# Finding the strain along [0001] under uniaxial stress that gives ScAl3C3 (P6_3/mmc) a chosen volume per atom

The task: find the strain along [0001] under uniaxial stress at which ScAl3C3 (P6_3/mmc) has a volume per atom of 11.512 Å³, within 0.008 Å³. We calculate with PBEsol in GPAW 26.7.0. The answer has to come from a fixed set of settings, because runs are possible only at -1, -0.5, 0, +0.5 and +1 %.

At -1 %, our first run yields 11.451 Å³. So far the result is too low. We know that stretching a crystal usually gives it more volume. This points us to -0.5 %, and the run there gives 11.491 Å³.

That brings us closer without reaching the target. We go further, to +0.5 %, which gives 11.572 Å³. Since -0.5 % and +0.5 % bracket the target, we try 0 %, which lies between them, and get 11.530 Å³. We find no setting within the tolerance. The results for -0.5 % and 0 % enclose the target, 11.512 Å³, and 0 % lies closest at 11.530 Å³. Drawing a straight line between the two, we estimate the target at about -0.23 %.